### A search among crystals that contain oxygen for a wanted value of volume per atom

The question is which of 12 crystals that contain oxygen has a volume per atom of 12.19 Å³, within 0.30 Å³. The volume per atom was calculated for one candidate at a time, with CHGNet 0.3.0 in the chgnet package.

For guidance, the table gives the known mean atomic mass of every candidate.

| candidate | structure | mean atomic mass (u) |
|---|---|---|
| BaSrZrHfO6 | R-3m | 59.1 |
| TiO2 | C2/m | 26.6 |
| ScFe2BiO6 | R3 | 46.2 |
| MgCd3Sn4O8 | P3m1 | 60.3 |
| TiV3O8 | Cmmm | 27.4 |
| NaLaTaAlO6 | F-43m | 46.6 |
| LaVO4 | I4_1/amd | 42.3 |
| KTaO3 | cubic perovskite | 53.6 |
| RbLaO2 | R-3m | 64.1 |
| Ba2LaTaO6 | R-3 | 69.1 |
| Hf2TiO6 | P-3m1 | 55.6 |
| Ge3SnO8 | C2/m | 38.7 |

For crystals that contain oxygen, previous results indicate that the mean atomic mass and the volume per atom tend to rise together: where the mean atomic mass is higher, the volume per atom is mostly larger as well. This informs the order of candidates. Starting with Ge3SnO8, the result is 10.43 Å³. That is too low, so the next candidate should have a higher mean atomic mass: ScFe2BiO6, at 46.2 u. It gave 12.14 Å³. This crystal is therefore the one that was sought.